Searching crystals of two elements for a wanted density of states near the Fermi level

Our question: which of 13 crystals of two elements has a density of states near the Fermi level of 0.280 states/eV per atom, within 0.020 states/eV per atom? We calculate the density of states near the Fermi level for one candidate at a time, with PBE+D4 in CP2K 2026.2.

We already know the volume per atom of every candidate from earlier calculations. Here they are.

```
candidate,structure,volume per atom (Å³)
NaTl,Fd-3m,27.5
LiAl,Fd-3m,15.6
CuSe,P4_2/mmc,20.8
BiTe3,R3m,32.4
MgAl3,Cmmm,17.3
AuSe,rock salt,20.0
TeSe,P4/mmm,26.9
CdAu,CsCl type,18.6
CuSe,zinc blende,20.3
K3Ba,Fm-3m,70.6
ZnCu,R-3m,12.7
SiC,WC type,8.8
ZnAu,CsCl type,15.5
```

We can use a trend seen in crystals of two elements. Those with a larger volume per atom mostly have a higher density of states near the Fermi level.

We begin with CuSe (P4_2/mmc). Its calculated density of states near the Fermi level is 0.346 states/eV per atom.

Above the target, so the next candidate should have a smaller volume per atom. MgAl3, at 17.3 Å³, gives 0.355 states/eV per atom.

MgAl3 did not behave as the rule of thumb predicts. Its result lies further from the target. So more than the volume per atom is at play. On to the next step. Since the value exceeds the target, the next candidate should have a smaller volume per atom. This is ZnCu, at 12.7 Å³, which yields 0.275 states/eV per atom.

So this is the crystal that matches the target of 0.280 states/eV per atom. The search ends.